### Finding the biaxial strain in its plane that gives TiSnSe4 (single layer) the wanted film height

At which biaxial strain in its plane does the film height of TiSnSe4 (single layer) come to 2.98 Å, within 0.01 Å? We answer this with PET-OMat-S calculations in UPET 0.3.1. Calculations are only available at the following settings: 0, +1.2, +2.4 and +4.8 %.

The starting point is 0 %, with a result of 3.15 Å. A first run at the outermost setting gave a value that was too high. The only way to go from there is toward the other end, so we tried +2.4 % next and got 3.07 Å.

The linear estimate from the last two runs is about +5.1 %. The nearest setting we can use is +4.8 %, and it gives 2.98 Å. This is close enough to the target of 2.98 Å, and the search ends after three runs.